Matching a wanted maximum zone-centre phonon frequency without LO shift across crystals of space group R-3m that contain selenium

Which of 10 crystals of space group R-3m that contain selenium has a maximum zone-centre phonon frequency without LO shift of 201.4 cm⁻¹, within 10.0 cm⁻¹? We calculate the maximum zone-centre phonon frequency without LO shift for one candidate at a time, with LDA in SIESTA. Each candidate comes with a known mean atomic mass, listed below.

```json
[
  {"candidate": "MgPbSe2", "mean atomic mass (u)": 97.36},
  {"candidate": "SrPbSe2", "mean atomic mass (u)": 113.19},
  {"candidate": "AlSiSe", "mean atomic mass (u)": 44.68},
  {"candidate": "TlBiSe2", "mean atomic mass (u)": 142.83},
  {"candidate": "CdPbSe2", "mean atomic mass (u)": 119.39},
  {"candidate": "Bi2Se3", "mean atomic mass (u)": 130.97},
  {"candidate": "Bi2Te2Se", "mean atomic mass (u)": 150.43},
  {"candidate": "MgZnSe2", "mean atomic mass (u)": 61.91},
  {"candidate": "MgAl2Se4", "mean atomic mass (u)": 56.31},
  {"candidate": "GeSb2Se4", "mean atomic mass (u)": 90.29}
]
```

The choice follows a trend from earlier results for crystals of space group R-3m that contain selenium: a higher mean atomic mass mostly comes with a lower maximum zone-centre phonon frequency without LO shift.

Candidate one is MgZnSe2. The calculation gives 281.7 cm⁻¹. The result lies above the target. The next candidate needs a higher mean atomic mass. We take GeSb2Se4 (90.29 u) and get 198.8 cm⁻¹. This is the crystal we are looking for, so the search ends.